The aim was a minimum direct gap of 1.157 eV for K5NaSe3 (P-62m), within 0.006 eV, by varying the pressure. Calculations used WC in Quantum ESPRESSO. The structures used here had been relaxed with PBE. Only 0, 1.5, 3 and 6 GPa are available as settings for the runs.

A first calculation at 0 GPa yields 1.169 eV. An extreme setting was tried first. It gave a value that was too high, which left settings on one side only. The second run, with 3 GPa, gave 1.125 eV. From a straight line through the last two results, the target lies at about 0.8 GPa. At 1.5 GPa, the closest setting, the value is 1.154 eV. This is within the tolerance, and the search ends.

Each run from the steps above is given in the table below, in the order performed.

```
pressure (GPa)  minimum direct gap (eV)
0                                 1.169
3                                 1.125
1.5                               1.154
```